Calculations with PBEsol in the unnamed code are used to find the strain along the line at right angles to a shortest lattice vector under uniaxial stress at which GeBi2Te2S2 (single layer) has a minimum direct gap of 0.99 eV. A deviation of up to 0.01 eV is accepted. The available settings are 0, +0.8, +1.6 and +3.2 %, and no others can be run.

The first setting is +1.6 %, and it gives 1.04 eV.

This is above the target, and one run cannot tell which way to move. A second run at 0 % gives 1.10 eV.

By a linear estimate from the last two runs, the target lies at about +2.93 %. The next run uses the nearest setting, +3.2 %, and gives 0.99 eV.

This result is close enough to the target, so no further run is needed.